The question is which of 8 crystals that contain tantalum has a volume per atom of 19.5 Å³, within 0.2 Å³. We calculate the volume per atom with PBE+D3(BJ) in GPAW, one candidate at a time. The mean atomic mass of every candidate is known in advance, so here it is.

| candidate | structure | mean atomic mass (u) |
|---|---|---|
| Ta2NbTe4Se2 | Cm | 124.79 |
| TaBiH2S6 | R3 | 58.43 |
| Ti3TaTe8 | P-3m1 | 112.11 |
| TaPtSeS3 | Pm | 91.86 |
| TaSbC2 | P3m1 | 81.68 |
| TaNbSeS3 | P3m1 | 74.83 |
| TaMoAs2I2 | Cm | 113.42 |
| Zr3TaS8 | P2/m | 59.26 |

We can lean on what is known for crystals that contain tantalum. There, those with a higher mean atomic mass have mostly shown a larger volume per atom, and this guides the choice.

The first candidate is TaMoAs2I2, which gives 22.5 Å³.

We're over the target, so the next candidate should have a lower mean atomic mass. TaPtSeS3 has 91.86 u, and it comes out at 19.4 Å³.

So this crystal is the match, and the search ends after two runs.